### Screening crystals of space group Cmmm that contain oxygen for a target density

The density of 11 crystals of space group Cmmm that contain oxygen is to be calculated with vdW-DF-cx in SIESTA, one candidate at a time, until one meets 8.02 g/cm³ within 0.10 g/cm³. Each candidate's mean atomic mass, already known, appears in the table below.

| candidate | mean atomic mass (u) |
|---|---|
| BaSrHf2O6 | 67.79 |
| InWO4 | 60.44 |
| LiLa4AgO8 | 57.03 |
| GaCuO2 | 41.32 |
| NbBiO4 | 60.98 |
| ZrSiO4 | 30.55 |
| TiSiO4 | 23.32 |
| BiSbO4 | 65.79 |
| LiLa4AuO8 | 63.40 |
| LiLa4CuO8 | 53.87 |
| Ta2O5 | 63.13 |

Since earlier results for crystals of space group Cmmm that contain oxygen show a higher mean atomic mass mostly accompanying a higher density, the search among them relied on this tendency.

The search starts with GaCuO2, for which the density is 5.42 g/cm³. With the result too low, the search moves to BaSrHf2O6, whose mean atomic mass of 67.79 u is higher, and obtains 7.95 g/cm³. The search ends with BaSrHf2O6, whose result of 7.95 g/cm³ meets the target of 8.02 g/cm³, after two runs.